The task was to find which of 10 crystals of space group Fmm2 has a minimum direct gap of 3.04 eV, within 0.10 eV. The minimum direct gap was calculated for one candidate at a time with PBE+D3(BJ) in VASP 6.6.1. Values of mean nearest-neighbour distance for all candidates, taken from previous calculations, were as follows.

| candidate | mean nearest-neighbour distance (Å) |
|---|---|
| AlB4N5 | 1.54 |
| AlB7N8 | 1.48 |
| TiCu2P2Cl2 | 2.22 |
| InB6N7 | 1.48 |
| AlB6N7 | 1.47 |
| AlB7P8 | 1.88 |
| AlB7As8 | 1.98 |
| Zr2TiSnN4Cl4 | 2.20 |
| AlB4P5 | 1.96 |
| Cu2WSe2S2 | 2.30 |

Previous results for crystals of space group Fmm2 had shown that a larger mean nearest-neighbour distance was mostly accompanied by a smaller minimum direct gap, and the next pick was based on this. Run one was done for AlB7N8 and gave 3.65 eV. The value was above the target. AlB4N5 followed, with a larger mean nearest-neighbour distance of 1.54 Å, and yielded 2.97 eV. The result met the target of 3.04 eV within the tolerance, so this was the crystal being sought.